The aim is to find which of 17 crystals that contain indium has a maximum zone-centre phonon frequency without LO shift of 724.6 cm⁻¹, within 20.0 cm⁻¹. The maximum zone-centre phonon frequency without LO shift is calculated with PBEsol in the unnamed plane-wave code, one candidate at a time.

Previous calculations supply the bulk modulus of all candidates, as shown in the table below.

| candidate | bulk modulus (GPa) |
|---|---|
| GaIn6Sb7 (R3m) | 44 |
| AlInCu2SeS3 (P1) | 79 |
| In3SbAsP (Cm) | 54 |
| In6PN5 (P31m) | 119 |
| ZnAlInO4 (Imma) | 167 |
| Ti2InGe (P6_3/mmc) | 95 |
| Y2GaInO6 (R3) | 163 |
| GaInAs2 (P-4m2) | 61 |
| In5Sb2As3 (Imm2) | 50 |
| InAuPd2 (P4/mmm) | 167 |
| Al2InSbP2 (P3m1) | 66 |
| ScAl2InN4 (P-42m) | 168 |
| In2CdSiO6 (R-3) | 158 |
| AlGa3In2N6 (P31m) | 169 |
| InCu6Sn (Fm-3m) | 133 |
| AlGa2InSb4 (P3m1) | 48 |
| In2CuSbSe2 (I-4m2) | 54 |

The search is guided by a trend seen in earlier results for crystals that contain indium, where a higher bulk modulus mostly comes with a higher maximum zone-centre phonon frequency without LO shift.

The first candidate is In2CuSbSe2, and its maximum zone-centre phonon frequency without LO shift comes out as 199.2 cm⁻¹. As the result falls short of the target, we turn to a crystal with a higher bulk modulus, namely AlGa3In2N6 (169 GPa), which yields 721.9 cm⁻¹. This crystal is therefore the one that was looked for, and the search ends here.